## Point defects in crystals that contain silicon: search by maximum gap near the Fermi level

Target: maximum gap near the Fermi level = 0.43 eV ± 0.10 eV. Candidates: 10 point defects in crystals that contain silicon. Method: PBE in GPAW 26.7.0, one candidate per run. Values of change in volume per atom for the candidates, from earlier calculations:

| candidate | crystal structure | defect | change in volume (%) |
|---|---|---|---|
| SiGe5 | Imm2 | 20% B | -2.998 |
| Si3N4 | I-43d | 6.25% C | 1.197 |
| SiO2 | rutile | 12.5% F | 12.640 |
| Hf2SiGeO8 | I-4 | In-doped, cell of 24 atoms | 1.804 |
| TiSiC2 | P3m1 | Sb-doped, cell of 32 atoms | 2.547 |
| Si5SnC6 | Cm | Bi-doped, cell of 48 atoms | 0.534 |
| Si | diamond | 1.85% C | -2.182 |
| TiSi5C6 | P3m1 | In-doped, cell of 48 atoms | 0.951 |
| Si5GeN8 | Pm | S-doped, cell of 28 atoms | 2.732 |
| ZnSiH6 | Imma | O-doped, cell of 32 atoms | -0.115 |

Among point defects in crystals that contain silicon, a larger change in volume per atom has in earlier results mostly gone with a larger maximum gap near the Fermi level. The choice of candidates follows this rule.

Run 1: O-doped ZnSiH6, 1.58 eV. The value is above the target, which calls for a smaller change in volume per atom. SiGe5 with 20% B, at -2.998 %, gives 0.22 eV. From a straight line through the two latest results, the change in volume per atom sought is about -2.553 %, so Si with 1.85% C, whose change in volume per atom of -2.182 % is nearest among those remaining, is calculated next. It gives 0.32 eV. The search ends without a result. From the results so far and the rule that guided the search, the wanted crystal should have a change in volume per atom between -2.182 % and -0.115 %. No untried candidate lies in this range. The closest result is that of Si with 1.85% C, 0.32 eV.